Finding the pressure that gives Co3Pd2PtO6 (C2/m) the wanted mean nearest-neighbour distance

The question is at which pressure the mean nearest-neighbour distance of Co3Pd2PtO6 (C2/m) reaches 1.904 Å, within 0.001 Å. I answer it with PET-OMAD-S calculations in UPET. Runs are available only at 0, 2.5, 5 and 10 GPa.

My first setting was 0 GPa, which gives 1.908 Å. The value so far is too high. Since pressure usually brings the atoms closer together, I moved to 5 GPa, which gave 1.896 Å. The straight line through the last two results meets the target at about 1.7 GPa. At 2.5 GPa, the closest setting, the result is 1.902 Å. Conclusion: no available setting gives 1.904 Å within tolerance. The results for 0 GPa and 2.5 GPa, which sit next to each other, fall on either side of it. 2.5 GPa comes closest with 1.902 Å. Interpolating linearly between the two, I expect the target at about 1.7 GPa.